Among 9 point defects in crystals that contain nitrogen, we seek one with a change in volume per atom of -2.29 % to within 0.10 %, calculating the change in volume per atom with PBE+D3(BJ) in Quantum ESPRESSO for one candidate at a time.

Earlier calculations provide the distance to the site's neighbours for every candidate, as summarised in the following table.

| candidate | crystal structure | defect | mean distance to neighbours (Å) |
|---|---|---|---|
| Al2PN | R3m | Si-doped, cell of 28 atoms | 2.3842 |
| AlN | wurtzite | 25% C, −0.5% biaxial strain in the (0001) plane | 1.9943 |
| Al2GaB3P3N3 | P-62m | Pb-doped, cell of 36 atoms | 2.0995 |
| Ca3BiN | Pm-3m | 25% Sn | 3.3996 |
| MgSe3N | R-3 | 25% O | 2.0319 |
| AlBPN | P-6m2 | C-doped, cell of 48 atoms | 1.9273 |
| GaBPN | P-6m2 | S-doped, cell of 36 atoms | 2.2321 |
| Si3N4 | I-43d | 12.5% O | 1.8143 |
| AlBN2 | Cm | Hg-doped, cell of 36 atoms | 2.1636 |

The choice of candidates is guided by the observation, from earlier results for point defects in crystals that contain nitrogen, that a larger distance to the site's neighbours tends to coincide with a smaller change in volume per atom.

The initial calculation, for Si3N4 with 12.5% O, returns a change in volume per atom of 1.67 %. As this exceeds the target, a crystal with a larger distance to the site's neighbours is chosen next: Si-doped Al2PN, with 2.3842 Å, which gives -2.29 %. This crystal thus satisfies the target, and the search ends after two runs in total.